The task is to pick out, from 9 crystals that contain germanium, a crystal whose maximum zone-centre phonon frequency without LO shift is 323 cm⁻¹ within 9 cm⁻¹. Candidates are run one after another with PET-OMat-S in UPET.

Earlier calculations already give the mean nearest-neighbour distance of every candidate. Listed below.

```
candidate            mean nearest-neighbour distance (Å)
GeSn2 (I-4m2)                                      2.737
CdGeB2C (Pmn2_1)                                   1.951
Pt2SiGe (Pmn2_1)                                   2.482
CoPdGe2 (P2_1)                                     2.446
Fe6PtGe (P4/mmm)                                   2.564
CuAgHgGeS4 (Ama2)                                  2.341
Ti3Ir3Si2Ge (P-62m)                                2.508
GePbSb2TeSe4 (Cm)                                  2.704
Os6GeAs (R-3m)                                     2.548
```

For crystals that contain germanium, a larger mean nearest-neighbour distance has mostly gone with a lower maximum zone-centre phonon frequency without LO shift in earlier results. This guides the choice here. First candidate: GePbSb2TeSe4, maximum zone-centre phonon frequency without LO shift 202 cm⁻¹. Going to a smaller mean nearest-neighbour distance because the value is too low: Fe6PtGe, mean nearest-neighbour distance 2.564 Å, result 271 cm⁻¹. From a linear estimate the target should lie at a mean nearest-neighbour distance of about 2.458 Å. The nearest candidate still untried is CoPdGe2, at 2.446 Å, which gives 241 cm⁻¹. The result for CoPdGe2 moved away from the target, against the rule of thumb, so mean nearest-neighbour distance is not all that counts. Carrying on. Result below target. Next candidate CuAgHgGeS4, whose mean nearest-neighbour distance of 2.341 Å is smaller. It gives 323 cm⁻¹. This is the crystal sought (target 323 cm⁻¹). Search stopped after four runs.